## Progress on adjusting strain along [001] under uniaxial stress to bring the minimum direct gap of Al3Ga2InN6 (Cm) to a target value

At which strain along [001] under uniaxial stress does Al3Ga2InN6 (Cm) reach a minimum direct gap of 3.196 eV, within 0.006 eV? We settle this with HSE06@PBE calculations done in GPAW 26.7.0. Before these calculations, the structures had already been relaxed with r2SCAN. We can run the calculation at -0.5, 0, +0.5 and +1 %, but not at settings between these values.

The first run, at 0 %, gives 3.240 eV.

This is too high. A single run says nothing about which way the value moves, so we tried -0.5 % as well and got 3.279 eV.

Taking a straight line through the last two runs, we expect the target near +0.56 %. The run at +0.5 %, the nearest setting available, gives 3.200 eV.

This result is inside the tolerance, so the search is complete.